**Finding the share of Ge replaced by Si at which Ge2Pb (P-6m2) reaches a given formation energy**

Which share of Ge replaced by Si gives Ge2Pb (P-6m2) a formation energy of 0.3486 eV/atom, within 0.0060 eV/atom? Runs with PBE in GPAW 26.7.0 settle the question. Calculations are available only at the following settings: 0, 12.5, 62.5, 75 and 100 %.

The first run, at 12.5 %, gives 0.2410 eV/atom. A second run is needed to find the direction, since the value is too low. At 0 % it gives 0.2203 eV/atom. A linear estimate from the last two runs points to about 77 %. The closest setting available is 75 %, which gives 0.3463 eV/atom. The result meets the target of 0.3486 eV/atom within the tolerance, so no further run is needed. The search took three runs.